Finding the biaxial strain in the (11-20) plane that gives LuYO3 (R32) a set in-plane stress

We want the biaxial strain in the (11-20) plane at which the in-plane stress of LuYO3 (R32) reaches −5.1 GPa, within 0.5 GPa. PBE calculations in VASP answer this. We can run the calculation only at -2, -1, +1 and +2 %.

Run one uses −1 % and yields −2.3 GPa.

Here more stretching needs more tensile stress. Our result is too high, so −2 % is the sensible next step. It yields −4.8 GPa. That is close enough to −5.1 GPa, and we stop here after two runs.